For HfTi3O8 (C2/m), the volume per atom should come to 10.830 Å³, within 0.090 Å³, and the task is to find the share of Ti replaced by Zr that does this. Calculations are made with PBEsol in VASP 6.6.1. The setup allows runs at 0, 33.3, 66.7 and 100 %, with no settings in between or beyond these.

At 100 % the result is 12.633 Å³. The starting point was the extreme setting, and the value it produced was too high. Because no setting lies further out, the remaining candidates are all on one side. Running 33.3 % gives 11.410 Å³. A straight line through the last two runs reaches the target at about 2 %. The nearest available setting is 0 %, which gives 10.835 Å³. With this result inside the tolerance, the search is complete after three runs.

Below is the full list of these runs, in the order in which they were run.

| share replaced (%) | volume per atom (Å³) |
|---|---|
| 100 | 12.633 |
| 33.3 | 11.410 |
| 0 | 10.835 |